PBE calculations in Quantum ESPRESSO 7.5 are run one candidate at a time to find which of 14 crystals that contain indium has a band gap of 0.54 eV, within 0.06 eV. All calculations start from structures relaxed with PBEsol. Known values of mean atomic mass for all candidates are as follows.

| candidate | mean atomic mass (u) |
|---|---|
| AlInAsP (R3m) | 61.9 |
| Al2In3P5 (I-4m2) | 55.3 |
| Ga2In2Sb3As (Amm2) | 101.2 |
| In2BrCl (Amm2) | 86.2 |
| Sc3GaIn3N7 (R3m) | 46.2 |
| GaInP2 (P3m1) | 61.6 |
| In2BrCl (R-3m) | 86.2 |
| AlGaInN3 (C2/m) | 42.3 |
| Sc3InN4 (R-3m) | 38.2 |
| La6In8ICl (I4/m) | 119.6 |
| In4AsP3 (R-3m) | 78.4 |
| In2CuCl3 (P-3m1) | 66.6 |
| In2Ag (C2/m) | 112.5 |
| YGa2InO6 (R3) | 43.9 |

In earlier results for crystals that contain indium, crystals with a higher mean atomic mass mostly show a smaller band gap, and the candidates are chosen accordingly.

The search begins with La6In8ICl, which gives 0.00 eV.

Since the result is too low, Ga2In2Sb3As is chosen for its lower mean atomic mass (101.2 u). It gives 0.00 eV.

Too low. Next comes In4AsP3, whose mean atomic mass is lower at 78.4 u, and it gives 0.00 eV.

Al2In3P5 follows, as its mean atomic mass of 55.3 u is lower and the last result was too low. The result is 1.31 eV.

A straight line through the last two results puts the target at a mean atomic mass of about 68.9 u. Of those left, In2CuCl3 comes nearest (66.6 u), and it gives 0.00 eV.

Using a straight line through the last two results, the target mean atomic mass is about 61.9 u. Among the remaining candidates AlInAsP is closest, at 61.9 u, and yields 0.80 eV.

The search ends without a match. Based on the results so far and the rule guiding the search, the wanted crystal should have a mean atomic mass between 61.9 u and 66.6 u, but none of the untried candidates falls in that range. The closest result was that of AlInAsP, at 0.80 eV.